This entry searches for the biaxial strain in the (001) plane at which Ni3Si (Cu3Au type) has a volume per atom of 10.912 Å³, within 0.010 Å³. All runs use PET-OMat-S in UPET 0.3.1. Runs are available only at -1, 0, +1 and +2 %.

The search starts at 0 %. The result is 10.718 Å³. So far the value is too low. The search moves to +1 % because stretching a crystal usually gives it more volume. Result: 10.818 Å³. By a straight line through the last two results, the target lies near +1.9 %. So the next run is at +2 %. It gives 10.908 Å³. 10.908 Å³ at +2 % is close enough to 10.912 Å³. The search ends after three runs.